So for Sc2GaInO6 (R3), we're looking for the biaxial strain in the (0001) plane where the band gap comes out at 3.015 eV, within 0.006 eV. The runs are PBE, done in Quantum ESPRESSO 7.5. The choices are 0, +0.5, +1 and +1.5 %. Those are the only settings we can run.

At 0 %, the result is 3.095 eV. That's our starting point.

Too high at the extreme setting. So we can drop that end and look only the other way. +0.5 % is next. The result is 3.056 eV.

Put a straight line through those two points. The target sits at roughly +1.03 %. We run +1 %, the nearest setting, and get 3.014 eV.

That is within the tolerance. We stop here.